Calculations with r2SCAN in the unnamed plane-wave code are used to determine the share of In replaced by Ga at which In2AsP (P-4m2) reaches a band gap of 1.585 eV, allowing a deviation of 0.050 eV. Calculations are available only at 0, 25, 50, 75 and 100 %, so the answer can be given only in terms of these settings.

The first setting tried is 50 %, which gives 0.985 eV. The value lies below the target, but one run alone cannot show which way to go, and a second run at 25 % therefore follows. It gives 0.679 eV.

A straight line through the last two runs reaches the target at about 99 %. The nearest available setting is 100 %, which gives 1.568 eV. Since this agrees with the target of 1.585 eV within the tolerance, no further runs are needed.